Target: a change in volume per atom of -4.0 % for MgCN2 (R-3m), within 0.4 %. Setting: pressure. Method: PBEsol in VASP. Runs can be done only at 4, 8, 12 and 16 GPa, and at no other settings.

At 8 GPa, the first result is -7.0 %. The result falls short of the target. To see which way to go, a second run at 4 GPa follows, giving -3.8 %. This is close enough to -4.0 %, and the search ends. Interpolated between the runs, the precise target of -4.0 % corresponds to about 4.25 GPa.